This section describes a search among 13 sheets that contain sulfur for one whose electron affinity equals 4.076 eV, within 0.100 eV. Each candidate is calculated individually with r2SCAN in GPAW 26.7.0. The atomic positions and cell parameters were fixed at the result of a preceding relaxation with PBEsol.

The table below lists the previously calculated band gap for each of the candidates.

<table>
<tr><th>candidate</th><th>band gap (eV)</th></tr>
<tr><td>In3Se2S</td><td>2.2</td></tr>
<tr><td>Hf2TiS6</td><td>0.8</td></tr>
<tr><td>Sb2S3</td><td>1.4</td></tr>
<tr><td>GeS</td><td>1.5</td></tr>
<tr><td>Zr2Hf2Se5S3</td><td>0.9</td></tr>
<tr><td>ZrHfSnS6</td><td>1.4</td></tr>
<tr><td>PbS</td><td>2.0</td></tr>
<tr><td>ZrTiSe2S2</td><td>0.2</td></tr>
<tr><td>Na2SnH6S6</td><td>3.2</td></tr>
<tr><td>Cr3CoS4Br4</td><td>0.2</td></tr>
<tr><td>WMo2S6</td><td>1.8</td></tr>
<tr><td>MnBi2S4</td><td>1.3</td></tr>
<tr><td>MoS2</td><td>1.9</td></tr>
</table>

In earlier results for sheets that contain sulfur, those with a larger band gap have mostly shown a smaller electron affinity. The search makes use of this relation when selecting candidates.

1. For MnBi2S4, the first crystal considered, the calculation gives 4.480 eV.
2. Being above the target, this result points to a crystal with a larger band gap. GeS, whose band gap is 1.5 eV, gives 3.150 eV.
3. As the result is too low, a candidate with a smaller band gap is taken next. For Sb2S3 (1.4 eV), the calculation gives 4.078 eV.

This crystal meets the criterion, and no further candidates need to be examined.